Crystals of space group P-4m2 screened by elastic constant C12

Aim: to find which of 12 crystals of space group P-4m2 has an elastic constant C12 of 115 GPa, within 4 GPa. The elastic constant C12 is calculated with SevenNet-l3i5 in SevenNet, one candidate at a time. The mean nearest-neighbour distance of each candidate is known from earlier calculations and is listed below.

| candidate | mean nearest-neighbour distance (Å) |
|---|---|
| Rb3K3Au2O2 | 2.944 |
| TaSiC2 | 1.969 |
| In2SbP | 2.689 |
| GaInSb2 | 2.748 |
| Zr3Ti3In2C2 | 2.364 |
| Mn2AgPdAs2 | 2.613 |
| CdPbP2 | 2.634 |
| AlGa3Sb2As2 | 2.573 |
| AlGaIn2Sb4 | 2.746 |
| MnFe3CoNi3 | 2.463 |
| MnFeNi3Pt3 | 2.558 |
| Si3Sn | 2.453 |

Earlier results for crystals of space group P-4m2 show that those with a larger mean nearest-neighbour distance mostly have a lower elastic constant C12. This guides the choice of candidates.

The search starts with Si3Sn, which gives 35 GPa. This is too low, so a crystal with a smaller mean nearest-neighbour distance is taken next: TaSiC2, with 1.969 Å. It gives 116 GPa. The crystal sought has thus been found, and the search is complete.